Using Stillinger-Weber in LAMMPS, we search for the strain along [001] under uniaxial stress at which Cd5TeSe2S2 (I-4m2) has a maximum zone-centre phonon frequency without LO shift of 375.4 cm⁻¹, to within 0.4 cm⁻¹. Calculations are available only at -4.5, -3, -1.5 and 0 %.

The first run, at 0 %, gives 372.4 cm⁻¹. At the extreme setting the first result was too low, which leaves settings on one side only. The next run, at −3 %, gave 378.2 cm⁻¹. Drawing a straight line through the last two results gives about −1.6 % for the target. At −1.5 %, the nearest setting available, the result is 375.6 cm⁻¹. The target of 375.4 cm⁻¹ is thus met within the tolerance, and the search stops here.

The runs described above are listed below in the order in which they were made.

| strain (%) | max. phonon at Γ, no LO shift (cm⁻¹) |
|---|---|
| 0 | 372.4 |
| −3 | 378.2 |
| −1.5 | 375.6 |